This section determines the biaxial strain in the (010) plane at which MnSiN2 (Pna2_1) has a volume per atom of 10.65 Å³, to within 0.01 Å³, using r2SCAN calculations in VASP. I could run the calculations only at the following settings: -1, -0.5, 0, +0.5 and +1 %.

At 0 %, the first calculation yielded 10.71 Å³. It is known that stretching a crystal usually gives it more volume. Because the current value was too high, this pointed to -1 % as the next setting, and the run there gave 10.59 Å³.

A straight line through the last two runs reaches the target at about -0.50 %. The nearest available setting is -0.5 %, and it gave 10.65 Å³. Since this value lies within the tolerance, no further runs were needed, and the search took three runs in total.